This section determines the biaxial strain in the (001) plane at which the in-plane stress of InP (zinc blende) reaches -1.954 GPa, within 0.200 GPa. The question is answered by calculations with PBEsol in VASP. Only the settings -2, -1, +1 and +2 % are accessible to calculation.

A first calculation is carried out at +2 % and returns 1.666 GPa. The result so far is too high. The relation that more stretching needs more tensile stress determines the side on which the search continues, and the calculation at -1 % yields -0.915 GPa. A straight line through the last two runs reaches the target at about -2.2 %. The nearest available setting is -2 %, which gives -1.888 GPa. With this result the target of -1.954 GPa is met within the tolerance, and the search is complete.

For reference, the runs are tabulated below in the order of their execution.

| strain (%) | in-plane stress (GPa) |
|---|---|
| 2 | 1.666 |
| -1 | -0.915 |
| -2 | -1.888 |